Goal: among 11 crystals of space group Pmmm, one with a bulk modulus of 264.4 GPa, within 9.0 GPa. I run PET-MAD-S 1.6 in UPET 0.3.1 on the candidates one after the other. Listing the volume per atom of each candidate, taken from calculations done before:

```
candidate   volume per atom (Å³)
Y2ScInN4                  13.423
Ti2AlCu                   14.867
CdHg2SnSe4                24.344
Sc3InN4                   11.638
CdHg2SnTe4                29.253
TaVW2                     15.839
Nb8C3N5                   11.071
Mg2Sn2Te3S                27.463
Ta3MoC4                   10.903
AgPtW3Mo3                 15.636
CdHg2SnS4                 21.611
```

Earlier results for crystals of space group Pmmm show that those with a larger volume per atom mostly have a lower bulk modulus. I use this to choose the next candidate. Candidate 1 is Sc3InN4. Result: 192.8 GPa. That falls short, so I went to a smaller volume per atom with Ta3MoC4 (10.903 Å³): 269.3 GPa. Close enough to 264.4 GPa. This is the one.